Choosing from crystals of space group P-4m2 by maximum zone-centre phonon frequency without LO shift

The question is which of 11 crystals of space group P-4m2 has a maximum zone-centre phonon frequency without LO shift of 408.7 cm⁻¹, within 9.0 cm⁻¹. The maximum zone-centre phonon frequency without LO shift is calculated with PET-OMAD-S in UPET, one candidate at a time.

Each candidate's mean atomic mass is known beforehand and listed here.

| candidate | mean atomic mass (u) |
|---|---|
| Zr2Al3Tl3 | 109.6 |
| Zn4Te3Se | 90.4 |
| TaGe2Pb | 133.4 |
| LuZnAlC2 | 58.3 |
| Zr2Al3Ga3 | 59.1 |
| Zr2Al3In3 | 76.0 |
| Ge6SnPb5 | 132.5 |
| YTaGa3Ag3 | 100.3 |
| ZnCd2HgTe4 | 125.1 |
| HgZnTe2 | 130.3 |
| HfSiGe2 | 88.0 |

In earlier results for crystals of space group P-4m2, the maximum zone-centre phonon frequency without LO shift was mostly lower where the mean atomic mass was higher. I took this as the guide for the search.

1. For Zn4Te3Se, the first candidate, the result is 208.4 cm⁻¹.
2. The result is below the target, so I took LuZnAlC2, with a lower mean atomic mass of 58.3 u. It gives 638.9 cm⁻¹.
3. A linear estimate through the last two results puts the mean atomic mass at about 75.5 u. The nearest remaining crystal, Zr2Al3In3 at 76.0 u, gives 258.6 cm⁻¹.
4. That is too low, so the next candidate has a lower mean atomic mass: Zr2Al3Ga3, at 59.1 u. It gives 304.7 cm⁻¹.

No crystal was found. Given the results so far and the rule that set the order of the search, the window for the mean atomic mass is 58.3 u to 59.1 u. None of the remaining candidates lies in that window. The closest result: Zr2Al3Ga3, with 304.7 cm⁻¹.